**Matching a prescribed mean nearest-neighbour distance within a set of crystals of three elements**

Among 17 crystals of three elements, the aim is to find one with a mean nearest-neighbour distance of 2.626 Å, within 0.010 Å, calculating one candidate at a time with PBE+D3(BJ) in VASP 6.6.1.

Already known for all candidates, the mean atomic mass is collected in the table below.

```json
[
  {"candidate": "BiSbSe3", "structure": "Pnma", "mean atomic mass (u)": 114},
  {"candidate": "Ti2SeS3", "structure": "P-3m1", "mean atomic mass (u)": 45},
  {"candidate": "NbMoSe4", "structure": "Cm", "mean atomic mass (u)": 84},
  {"candidate": "PtMoSe4", "structure": "P-6m2", "mean atomic mass (u)": 101},
  {"candidate": "GaSbS3", "structure": "C2/m", "mean atomic mass (u)": 58},
  {"candidate": "ZrIN", "structure": "Pmmn", "mean atomic mass (u)": 77},
  {"candidate": "TiMoS4", "structure": "Cm", "mean atomic mass (u)": 45},
  {"candidate": "NbBiCl", "structure": "P3m1", "mean atomic mass (u)": 112},
  {"candidate": "Ga3InSe4", "structure": "P1", "mean atomic mass (u)": 80},
  {"candidate": "Ta4SnSe10", "structure": "R3m", "mean atomic mass (u)": 109},
  {"candidate": "NbWTe4", "structure": "P2_1/m", "mean atomic mass (u)": 131},
  {"candidate": "Hf2TiS6", "structure": "C2/m", "mean atomic mass (u)": 66},
  {"candidate": "LiHO", "structure": "Cmcm", "mean atomic mass (u)": 8},
  {"candidate": "AlGa3Sb4", "structure": "P3m1", "mean atomic mass (u)": 90},
  {"candidate": "ReMoS4", "structure": "P-6m2", "mean atomic mass (u)": 68},
  {"candidate": "LiMo3Se6", "structure": "P-3m1", "mean atomic mass (u)": 77},
  {"candidate": "CdPtCl6", "structure": "R-3m", "mean atomic mass (u)": 65}
]
```

The choice of the next candidate draws on earlier results for crystals of three elements: there, a higher mean atomic mass mostly accompanies a larger mean nearest-neighbour distance.

The first candidate is Hf2TiS6, with a mean nearest-neighbour distance of 2.471 Å.

With the value too low, Ga3InSe4 follows, having a higher mean atomic mass of 80 u. It gives 2.509 Å.

The last two results, joined by a straight line, point to a mean atomic mass of about 123 u. With 131 u, NbWTe4 comes closest of the remaining candidates. Its result is 2.767 Å.

From a straight line through the last two points, a mean atomic mass of about 103 u should meet the target. The nearest candidate left is PtMoSe4, at 101 u, giving 2.546 Å.

A straight line through the last two results puts the target at a mean atomic mass of about 112 u. Of the candidates left, NbBiCl comes nearest at 112 u, and it gives 2.697 Å.

Drawing a straight line through the last two results places the target near a mean atomic mass of 107 u. The closest remaining candidate is Ta4SnSe10, with 109 u, which yields 2.626 Å.

This crystal is therefore the one that was sought.